# Which of the crystals that contain sulfur meets the density requirement

The task is to find which of 11 crystals that contain sulfur has a density of 6.65 g/cm³, within 0.10 g/cm³. We calculate the density one candidate at a time with PBE in the unnamed plane-wave code. The table below lists the known mean atomic mass of each candidate.

\begin{tabular}{lr}
\hline
candidate & mean atomic mass (u) \\
\hline
MoS2 (C2/c) & 53 \\
InCdS2 (P-3m1) & 73 \\
Sb3S (Cu3Au type) & 99 \\
SiS2 (I-42d) & 31 \\
MgS (NiAs type) & 28 \\
BeS (P6\_422) & 21 \\
ScInS3 (Immm) & 51 \\
Cd3S2 (Pm-3m) & 80 \\
GaSi3S2 (Cmmm) & 36 \\
Ti2SnS (P6/mmm) & 62 \\
V2SiS3 (P4mm) & 38 \\
\hline
\end{tabular}

For crystals that contain sulfur, earlier results link a higher mean atomic mass to a higher density in most cases, and the search follows this trend. We start with InCdS2, which gives 5.47 g/cm³. To raise the value, we pick a crystal with a higher mean atomic mass, Sb3S at 99 u. It gives 6.69 g/cm³. This crystal fits the target of 6.65 g/cm³, and the search stops here.